# Selecting from point defects in crystals that contain oxygen by change in volume per atom

Among 12 point defects in crystals that contain oxygen, the search looks for a change in volume per atom of 2.73 %, within 0.20 %. Each candidate is calculated in turn with r2SCAN+rVV10 in the unnamed code. Known distance to the site's neighbours of the candidates, from earlier calculations, is listed below.

```
candidate	crystal structure	defect	mean distance to neighbours (Å)
GaCuSiO4	Cc	Mn-doped, cell of 42 atoms	2.04
In2O3	R-3c	Zr-doped, cell of 30 atoms	2.13
SrTiO3	I4/mcm	Ge-doped, cell of 40 atoms	1.90
NbVO5	Cm	Ta-doped, cell of 28 atoms	1.99
HfO2	P4_2/nmc	12.5% Fe	1.85
ZnAlNO	Pmc2_1	Cl-doped, cell of 32 atoms	2.31
NiO	rock salt	6.25% Au	2.29
Bi2TeO2	I4/mmm	Sb-doped, cell of 25 atoms	3.73
ZnMoO4	P2/c	Ga-doped, cell of 24 atoms	2.00
BaZrO3	cubic perovskite	Hf-doped, cell of 40 atoms	2.09
SrCuO2	P4/mmm	N-doped, cell of 32 atoms	1.88
MnNiHO3	Cmc2_1	Au-doped, cell of 24 atoms	2.15
```

The choice is guided by earlier results for point defects in crystals that contain oxygen: where the distance to the site's neighbours is larger, the change in volume per atom is mostly larger as well.

Calculated first, Cl-doped ZnAlNO has a change in volume per atom of 5.03 %.

That is too high, so a crystal with a smaller distance to the site's neighbours is next: HfO2 with 12.5% Fe, at 1.85 Å. It gives -1.16 %.

On a straight line through the last two points, the target lies near a distance to the site's neighbours of 2.14 Å. Au-doped MnNiHO3 (2.15 Å) is nearest and yields 2.76 %.

This is the crystal the search was for, and no further candidate is checked.